## A target ionisation energy in films that contain nitrogen

Take 9 films that contain nitrogen. We're looking for an ionisation energy of 5.805 eV, to within 0.060 eV. We compute one candidate at a time, with PBE in VASP. We didn't relax the structures in this step. They'd been relaxed with PBEsol before.

Each candidate has a known band gap from earlier calculations. They are listed below.

```
candidate           crystal structure                     film  band gap (eV)
Ge2PNO(010)                        Cc                   12.4 Å          1.330
Al5Ga3B2N10(11-20)                  –    8 Å, B at the surface          2.218
ScIn2N3(110)                        –  11 Å, Sc at the surface          0.628
CdSiN2(11-20)                     R3m                    6.3 Å          0.732
ScAlIn2N4(110)                      –   9 Å, Al at the surface          0.225
Si3N4(0001)                         –    7 Å, N at the surface          1.919
Al2PN(11-20)                      R3m                    6.9 Å          1.378
SiGeN2O(001)                     P2_1                   19.2 Å          2.820
Al2Ga3P4N(11-20)                  R3m                    3.7 Å          2.313
```

Earlier results on films that contain nitrogen tell us something. Band gaps and ionisation energies mostly rise together there. A larger band gap points to a higher ionisation energy. That guides the search.

We start with Al2PN(11-20). Its ionisation energy comes out at 5.255 eV. Below target. Next is Si3N4(0001), whose band gap is larger, at 1.919 eV. We get 5.765 eV. That matches 5.805 eV. This is the one. It took two runs.